Choosing the strain along [001] under uniaxial stress that gives ZrHfO4 (Cmmm) a wanted volume per atom

We want the strain along [001] under uniaxial stress at which ZrHfO4 (Cmmm) has a volume per atom of 12.81 Å³, give or take 0.01 Å³. To find it we run PET-OMat-S calculations with UPET 0.3.1. Keep in mind, though, that runs are possible at -1.6, -0.8, 0, +0.8 and +1.6 % and nowhere in between.

Beginning at -0.8 %, the result is 12.86 Å³.

What we have so far is too high. Physics helps here: stretching a crystal usually gives it more volume. Following that, the next setting is -1.6 %, and it gives 12.82 Å³.

That is within the tolerance of the target, so the search stops here.